Goal: find the biaxial strain in the (110) plane at which Zr2SiGeO8 (I-4) has a density of 5.297 g/cm³, within 0.020 g/cm³. We use PBE calculations in Quantum ESPRESSO 7.5. Values are available at -1.5, 0, +1.5 and +3 %. Other settings have no entries.

Run 1 is at 0 %. The result is 5.458 g/cm³. So far the result is too high. We know that stretching a crystal usually lowers its density. This points to +1.5 %, which gives 5.358 g/cm³.

A linear estimate from the last two runs gives about +2.4 %. We run at the nearest setting, +3 %, and get 5.257 g/cm³. No available setting works. +1.5 % gives a result on one side of 5.297 g/cm³ and +3 % on the other. They are neighbours. Both miss the tolerance. The nearest result is 5.257 g/cm³, from +3 %. Interpolating between the two gives about +2.4 %.